## Pressure as a means of setting the effective hole mass of BaClF (P4/nmm)

The question addressed here is what pressure gives BaClF (P4/nmm) an effective hole mass of 1.400 mₑ, allowing a deviation of 0.004 mₑ. It is answered by calculations with PBEsol+D3 in SIESTA 5.4.2. The setting may take the values 0, 0.5, 1 and 2 GPa and no others.

A first calculation at 2 GPa gives a value of 1.329 mₑ. The value from the first run, taken at an end of the range, was too low. Since the search cannot go further in that direction, it proceeds to 0.5 GPa, where the value is 1.401 mₑ. As this lies within the tolerance around the target value, 1.400 mₑ, the search stops here after two runs.